Setting the minimum direct gap of RbAlO2 (Fd-3m) by means of biaxial strain in the (110) plane

The target is a minimum direct gap of 3.03 eV for RbAlO2 (Fd-3m), with a tolerance of 0.02 eV. The setting varied is the biaxial strain in the (110) plane. Each run uses PBE in VASP 6.6.1. Calculations are available only at -1.5, 0, +1.5 and +3 %.

Run 1 is at 0 % and gives 3.37 eV. This is above the target. A second point is needed to see the trend. At +1.5 % the value is 3.20 eV. By a straight line through the last two results, the target lies at about +3.0 %. Of the available settings, +3 % is nearest. It yields 3.03 eV. The target of 3.03 eV is met at +3 %, with 3.03 eV. In total, three runs were needed.

Below, each run appears as one row. The rows follow the order in which the runs were made.

| strain (%) | minimum direct gap (eV) |
|---|---|
| 0 | 3.37 |
| 1.5 | 3.20 |
| 3 | 3.03 |